The aim is to locate the biaxial strain in its plane for which LaBr2 (single layer) has a mean nearest-neighbour distance of 3.0889 Å, accurate to 0.0010 Å, and MACE 0.3.16 calculations at the MACE-MPA-0 level serve this purpose. Only the settings 0, +1, +2 and +4 % are accessible to the calculations, which restricts the comparison to these points.

The search begins at 0 %, where the result is 3.0629 Å. The result so far was too low, and since stretching a crystal usually moves its atoms apart, the next run used +2 %, which gave 3.0759 Å. Drawing a straight line through the last two points suggests roughly +4.0 %, so the run is made at the nearest setting, +4 %, which yields 3.0886 Å. This lies within the tolerance, and the search ended there.